This search asks which biaxial strain in the (001) plane gives GaCuS2 (I-42d) a density of 4.32 g/cm³, within 0.01 g/cm³. The calculations are done with HSE06 in the unnamed plane-wave code. Runs can be done at -1.5, -0.75, 0, +0.75 and +1.5 %, but not at any setting in between or beyond.

Our starting point is -1.5 %, which gives 4.38 g/cm³.

Physics helps here: stretching a crystal usually lowers its density. As the current value is too high, we move to 0 %. The result is 4.32 g/cm³. That meets the target of 4.32 g/cm³. The search is complete after two runs.